Calculations with r2SCAN, performed in VASP 6.6.1, are used to find the biaxial strain in the (0001) plane at which LuAlO3 (R3m) has a minimum direct gap of 4.364 eV, allowing a deviation of 0.010 eV. Structural relaxation was done separately, with PBE, before the properties were calculated. Calculations are available only at the settings -3, -2, -1 and 0 %.

At 0 %, the first calculation yields 4.294 eV. The result of the first run, made at an end of the range, is too low. Only settings on one side are left, and -1 % comes next, giving 4.360 eV. This meets the target of 4.364 eV within the tolerance, and the search concludes after two runs.